Aim: to find which of 10 crystals with the zinc-blende structure has an effective electron mass of 0.32 mₑ, within 0.01 mₑ. The effective electron mass is calculated with rSCAN in GPAW, one candidate at a time. Values of minimum direct gap from earlier calculations are given for all candidates in the table below.

| candidate | minimum direct gap (eV) |
|---|---|
| CdSe | 0.991 |
| AlAs | 2.581 |
| GaAs | 0.917 |
| AlP | 3.886 |
| CuBr | 0.853 |
| ZnSe | 1.883 |
| InP | 1.023 |
| ZnTe | 1.804 |
| ZnS | 2.718 |
| CdTe | 1.131 |

Among crystals with the zinc-blende structure, earlier calculations indicate that a larger minimum direct gap usually goes with a larger effective electron mass, and the search is guided accordingly.

1. Candidate 1: CuBr. Result: 0.18 mₑ.
2. Since the value lies below the target, AlAs is chosen for its larger minimum direct gap of 2.581 eV. Its result is 0.31 mₑ.

The result matches the target of 0.32 mₑ, so this crystal is the one looked for, found after two runs.